We want to know at which thickness of a film with (11-20) faces the electron affinity of CdTe (wurtzite) comes to 4.060 eV, allowing a deviation of 0.020 eV. Calculations with PBE in VASP give the answer. Calculations are available at 7, 9.3, 11.7 and 14 Å and at no other settings.

The search begins with a run at 11.7 Å, which gives 3.966 eV.

The value is below the target. With only one run, the direction is not yet known, so we try 14 Å next, which gives 4.064 eV.

With this result close enough to 4.060 eV, the search ends after two runs.